Calculations with PET-OMat-S+D3(BJ) in UPET were used to find the biaxial strain in the (100) plane at which GeSiC2 (P-4m2) attains a mean nearest-neighbour distance of 1.928 Å, within 0.002 Å. Runs are restricted to the settings -2, -1, 0, +1 and +2 %.

The search was begun at 0 %, where 1.911 Å was obtained.

Because stretching a crystal usually moves its atoms apart, a value that is too low indicates on which side the next setting should lie. Accordingly, +2 % was tried, with a result of 1.928 Å.

As this falls within the tolerance, no further settings were examined.